At which pressure does the band gap of Ba2TiSnO6 (P4/mmm) reach 2.313 eV, within 0.009 eV? Calculations with r2SCAN in the unnamed code answer this. Geometries come from a prior relaxation with PBE. The available settings are limited to 0, 3, 6, 9 and 12 GPa.

Starting at 0 GPa gives 2.179 eV. Because the first run, at the end of the range, already came out too low, the search moves to the remaining side and continues with 3 GPa: 2.228 eV. By a straight line through the last two runs, the target lies near 8.2 GPa. At 9 GPa, the nearest available setting, the result is 2.317 eV. The result is within the tolerance, and the search stops.